# Which biaxial strain in its plane gives PtTe2 (single layer) the wanted film height

Finding the biaxial strain in its plane at which the film height of PtTe2 (single layer) is 2.627 Å, within 0.008 Å, took several revPBE calculations in GPAW, which I describe below. The settings open to us are 0, +1, +2 and +4 %, and no other values can be run.

The first run, at 0 %, gave 2.778 Å. Since the starting run sat at the extreme end of the range and its result was already too high, the search could only move the other way. I tried +1 % next and got 2.738 Å. On a straight line through the previous two points the target falls at about +3.8 %. Taking the nearest setting, +4 %, gave 2.623 Å. Since this lies within the tolerance, the search was complete after three runs.